The search covers 13 crystals of two elements, with the goal of a bulk modulus of 130 GPa within 10 GPa. One candidate at a time is calculated with revPBE+D3(BJ), run in CP2K.

Previous calculations supply the mean nearest-neighbour distance of all candidates, as shown in the table below.

```
candidate        mean nearest-neighbour distance (Å)
AlSb (wurtzite)                                2.642
AlN (rock salt)                                1.999
Bi2Te3 (R-3m)                                  3.097
AgSe3 (Im-3m)                                  2.728
InSe (P6_3/mmc)                                2.661
InN (wurtzite)                                 2.175
GaN (wurtzite)                                 1.956
SiO2 (rutile)                                  1.765
BN (wurtzite)                                  1.554
InTe (P6_3/mmc)                                2.820
LuB2 (P6/mmm)                                  2.092
AlN (wurtzite)                                 1.874
ZnO (wurtzite)                                 1.991
```

In earlier results for crystals of two elements, candidates with a larger mean nearest-neighbour distance have mostly had a lower bulk modulus. This is used here to narrow the choice.

The first calculation, for Bi2Te3, yields a bulk modulus of 41 GPa. To raise the value toward the target, we move to a smaller mean nearest-neighbour distance with InSe, whose mean nearest-neighbour distance is 2.661 Å. Its result is 30 GPa. The calculation for InSe did not follow the rule of thumb, as its result lies further from the target. The mean nearest-neighbour distance is thus only a rough guide, and the search proceeds. As the result falls short of the target, we turn to a crystal with a smaller mean nearest-neighbour distance, namely InN (2.175 Å), which yields 127 GPa. The result falls within the tolerance, so this crystal is the one sought, found after three runs.